Using PBE+D4 in VASP 6.6.1, I calculate the density of 10 crystals of two elements one at a time until one reaches 4.5 g/cm³ within 0.2 g/cm³.

The table below lists the mean atomic mass of each candidate, which is already known.

```
candidate         mean atomic mass (u)
FeI2 (CdI2 type)                   103
CdSe (rock salt)                    96
PbTe (CsCl type)                   167
TiSi2 (Fddd)                        35
WGe (rock salt)                    128
PbS (Cmcm)                         120
CdF2 (fluorite)                     50
PbO2 (fluorite)                     80
Al2O3 (P-3m1)                       20
NbP (I4_1md)                        62
```

The choice follows what earlier results show for crystals of two elements, namely that the density tends to rise with the mean atomic mass. For CdSe, the first candidate, the density comes out as 7.0 g/cm³. Above the target. A crystal with a lower mean atomic mass comes next, NbP with 62 u, giving 6.6 g/cm³. The result is above the target. Next is TiSi2, with a lower mean atomic mass of 35 u, which gives 4.2 g/cm³. A straight line through the last two results puts the target at a mean atomic mass of about 38 u. Of the candidates left, CdF2 comes nearest, with 50 u, and it gives 6.2 g/cm³. I did not find a suitable crystal. Based on the results and the guiding rule, the target of 4.5 g/cm³ calls for a mean atomic mass between 35 u and 50 u, and the candidates not yet computed all lie outside that range. Over four runs, the closest result was for TiSi2, with 4.2 g/cm³.